Finding the biaxial strain in the (010) plane that gives Ni2PdPtSi4 (Pm) a desired strain normal to the plane

The question here is at which biaxial strain in the (010) plane the strain normal to the plane of Ni2PdPtSi4 (Pm) reaches 2.7 %, within 0.3 %. Calculations with LDA in GPAW are used to answer it. Calculations are available only at the following settings: -2, -1, +1 and +2 %.

At +1 %, the first run gives -1.3 %. With the result too low, we can rely on a simple physical fact: a crystal that is stretched in a plane usually gets thinner across it. The setting that this suggests next is -2 %, and it gives 2.6 %. That is close enough to the target of 2.7 %, and the search stops.